The question here is at which biaxial strain in the (100) plane the strain normal to the plane of WSeS (Cm) reaches 0.59 %, within 0.05 %, and we answer it with PET-MAD-S 1.6+D3(BJ) calculations in UPET. Now, runs can be done at -1.6, -0.8, +0.8 and +1.6 %, but not at any other setting.

Our opening run at -0.8 % yields 0.26 %. The value so far is too low, and since a crystal that is stretched in a plane usually gets thinner across it, the next setting to try is -1.6 %, which gives 0.56 %. That is close enough, and with two runs made the search is finished.